The target was a bulk modulus of 113.9 GPa, within 9.0 GPa. The candidates were 15 crystals of space group Pa-3. I calculated one at a time, with r2SCAN in the unnamed code.

These are the mean nearest-neighbour distances from earlier calculations, one per candidate.

| candidate | mean nearest-neighbour distance (Å) |
|---|---|
| TaO2 | 2.06 |
| AlAs | 2.41 |
| HfO2 | 2.11 |
| RuTe2 | 2.67 |
| PdSe2 | 2.47 |
| FeS2 | 2.19 |
| PtTe2 | 2.74 |
| NbO2 | 2.06 |
| OsS2 | 2.28 |
| NiAs2 | 2.39 |
| PtAs2 | 2.45 |
| RuO2 | 1.98 |
| IrO2 | 2.00 |
| RuS2 | 2.24 |
| PtSe2 | 2.55 |

I chose by mean nearest-neighbour distance. In earlier results for crystals of space group Pa-3, crystals with a larger mean nearest-neighbour distance mostly have a lower bulk modulus.

I started with PtTe2, which gave 98.2 GPa. The value was too low, so the next candidate needed a smaller mean nearest-neighbour distance. RuTe2 has 2.67 Å. Its result was 119.8 GPa. This one fits, so I stopped here.